The aim was to find which of 14 crystals that contain arsenic had an effective hole mass of 0.32 mₑ, within 0.01 mₑ. The effective hole mass was calculated for one candidate at a time with PBE in the unnamed code.

Values of the band gap from earlier calculations are given below for all candidates.

| candidate | structure | band gap (eV) |
|---|---|---|
| AlGa2As2P | Pm | 0.99 |
| Al2GaIn3As3P3 | P31m | 0.36 |
| Ga4In4AsP7 | Pm | 0.66 |
| Al2GaInAs2P2 | P3m1 | 0.75 |
| Ca4BiAsO | I4mm | 1.09 |
| Al2Ga4As3P3 | Cm | 1.13 |
| Al2AsP | P-4m2 | 1.49 |
| Al6Sb3AsP2 | Cm | 0.38 |
| Al2Ga2AsP3 | Cm | 1.42 |
| Li4Zn4AsP3 | P-43m | 1.06 |
| Al4AsP3 | I2_12_12_1 | 1.54 |
| Ga5AsP4 | R3m | 1.10 |
| Al3Ga2InAs6 | P1 | 0.74 |
| Al5AsP4 | R3m | 1.34 |

For crystals that contain arsenic, a larger band gap had mostly gone with a larger effective hole mass in earlier results, and this was used to decide which candidate to try.

First, Ca4BiAsO was calculated: 0.26 mₑ. Too low, so the search moved to a larger band gap, choosing Al2Ga2AsP3 at 1.42 eV. It gave 0.21 mₑ. Against the rule of thumb, Al2Ga2AsP3 took the result further from the target. The band gap was clearly not the only factor, and the search continued. Since the value fell short of the target, Al4AsP3, with its larger band gap of 1.54 eV, was taken next, giving 0.32 mₑ. The crystal sought had been found, after three runs.